## A target density among crystals of space group P4_322

Here there are 8 crystals of space group P4_322, and the goal is the one whose density comes to 4.33 g/cm³, within 0.09 g/cm³. Each candidate is calculated separately with PBE, using the unnamed code.

Here is the mean atomic mass for each candidate, known before we start:

| candidate | mean atomic mass (u) |
|---|---|
| As | 75 |
| BN | 12 |
| BeS | 21 |
| C | 12 |
| InAs | 95 |
| B | 11 |
| Ge | 73 |
| Be | 9 |

Earlier results for crystals of space group P4_322 show that a higher mean atomic mass mostly goes with a higher density, and we use that to pick the next candidate.

The first calculation is for Be, and the result is 1.51 g/cm³.

The value is too low. The next choice is therefore As, which has a higher mean atomic mass of 75 u, and its result is 4.34 g/cm³.

That settles it: this crystal is the one we were looking for.